The question is at which share of Te replaced by Se the formation energy of Bi2Sb4Te9 (single layer) reaches -0.276 eV/atom, within 0.007 eV/atom. I approached it with PET-OMAD-S calculations in UPET. No settings other than 0, 33.3, 44.4, 88.9 and 100 % can be used for the runs.

At 0 %, the calculation gives -0.132 eV/atom. With the first run at the end of the available range giving a value that is too high, all remaining settings lie on one side of it. Of these, 44.4 % is tried next and gives -0.187 eV/atom. The direction was correct but the step too short, so I went on to 88.9 %, which gave -0.250 eV/atom. Since the previous step helped but did not suffice, 100 % was tried next and gave -0.280 eV/atom. The result is within the tolerance, which ends the search after four runs.

For completeness, the runs are listed here in the order in which they were done.

| share replaced (%) | formation energy (eV/atom) |
|---|---|
| 0 | -0.132 |
| 44.4 | -0.187 |
| 88.9 | -0.250 |
| 100 | -0.280 |